Which of these 9 crystals of space group Cmc2_1 has a formation energy of -1.0498 eV/atom, within 0.0800 eV/atom? I calculate the formation energy one candidate at a time, with HSE06 in the unnamed plane-wave code. Earlier calculations give the volume per atom of each candidate:

```
candidate	volume per atom (Å³)
Ge2Sb2O	26.199
Ag2SnSeS2	25.923
Ag2SiTe3	30.650
Mg2CdSeS2	24.683
LuTaO4	13.094
Ga3AsN2	14.374
Zn2GaNO2	11.791
NbBiO4	13.969
Cu2SiS3	17.857
```

Earlier results for crystals of space group Cmc2_1 show that those with a larger volume per atom mostly have a higher formation energy. I use this to choose candidates.

1. First candidate: Ga3AsN2. Result: -0.3405 eV/atom.
2. Too high. Moving to a smaller volume per atom, the next choice is LuTaO4 (13.094 Å³), which yields -3.2694 eV/atom.
3. That is below the target. Next is NbBiO4, with a larger volume per atom of 13.969 Å³. Result: -2.1177 eV/atom.

The search did not find the crystal. I expect its volume per atom to be between 13.969 Å³ and 14.374 Å³, given the results so far and the rule that guided the search. No untried candidate lies in that window. The nearest was Ga3AsN2, at -0.3405 eV/atom.